This search looks through 9 crystals of space group Cm for a band gap of 1.6 eV, within 0.1 eV. I ran PBEsol calculations in the unnamed code for one candidate after another.

I start from the volume per atom of the candidates, which earlier calculations have already determined. The values are listed below.

```
candidate   volume per atom (Å³)
MgAlGaO4                   9.862
ZrTiN2                    10.592
Pb4TeSO10                 16.604
In2BAsP2                  20.641
Zn2SeS                    20.733
Ga2AsP                    21.327
Li3Al2GaO6                10.309
In6Sb3PN2                 25.999
Mg2AlGa3O8                10.090
```

I guide the choice by a trend seen in earlier results for crystals of space group Cm: those with a larger volume per atom mostly have a smaller band gap.

Starting candidate: Mg2AlGa3O8, result 2.8 eV. Since the value exceeds the target, I took Pb4TeSO10, whose volume per atom is larger at 16.604 Å³. The result was 1.4 eV. To bring the value up, I picked ZrTiN2, with a smaller volume per atom (10.592 Å³), and got 0.0 eV. The result for ZrTiN2 moved away from the target, against the rule of thumb, so volume per atom alone does not settle the matter. I continued the search. To bring the value up, I picked Li3Al2GaO6, with a smaller volume per atom (10.309 Å³), and got 1.5 eV. With this result inside the tolerance, I have found the crystal, after four runs.